Among 15 crystals that contain manganese, one with a mean nearest-neighbour distance of 2.23 Å to within 0.02 Å was sought. Candidates were calculated one at a time with rev-vdW-DF2 in VASP 6.6.1.

Each candidate's mean atomic mass, known before the search, is shown below.

```
candidate,mean atomic mass (u)
Mn2P2Te3S3 (Cm),65
MnZnO2 (P4mm),38
MnPtAs (P4_2/mmc),108
Mn2AsBr (R3m),66
MnRuP2 (P2_1/m),54
MnGe3Se3S (Pm),68
MnCdCl4 (C2/m),52
MnSi (P2_13),42
MnPtTeS (R3m),102
MnBiO3 (cubic perovskite),62
MnBr2 (rutile),72
Mn2SeSO (P-6m2),47
TiMnIr2Br12 (C2),90
MnBePCl (Cm),33
MnNiAs2S6 (C2),46
```

For crystals that contain manganese, earlier results indicate that the mean nearest-neighbour distance is mostly larger where the mean atomic mass is higher. This relation was used to choose candidates.

Calculation starts with MnRuP2, which gives 2.29 Å. The value lies above the target. The search therefore moves to Mn2SeSO, whose mean atomic mass of 47 u is lower, and obtains 2.24 Å. Because this result lies within the tolerance, this crystal is the one sought, identified after two runs.